### Finding the biaxial strain in the (001) plane that gives HfC (rock salt) a chosen density

The question is which biaxial strain in the (001) plane brings the density of HfC (rock salt) to 12.47 g/cm³, within 0.02 g/cm³. Runs with PBE in CP2K are used to find it. The available runs cover the settings -1, -0.5, 0, +0.5 and +1 %. No other setting can be run.

At +0.5 %, the result is 12.58 g/cm³. The last result was too high. The correction follows from the fact that stretching a crystal usually lowers its density. The next run was made at +1 %. This gave 12.48 g/cm³. This value is within the tolerance. The search ends after two runs.